Calculations with PBEsol in VASP 6.6.1 are used to find the strain along [001] under uniaxial stress at which the volume per atom of ZnBeHg2 (P2_1) comes to 17.68 Å³, within 0.01 Å³. For this question, results can be obtained at -1.5, -1, -0.5 and 0 % only.

A first run was made at 0 %, giving 17.75 Å³. It is known that stretching a crystal usually gives it more volume. As the current value is too high, -1 % is chosen for the next run, and a value of 17.66 Å³ is obtained. The target lies between the results at -1 % and 0 %, so -0.5 % was tried next. It gave 17.71 Å³. Neither -1 % nor -0.5 % gives a result within the tolerance, although the target of 17.68 Å³ lies between their results and no setting exists between them. The setting -1 % comes closest, with 17.66 Å³. A linear estimate puts the target at about -0.80 %.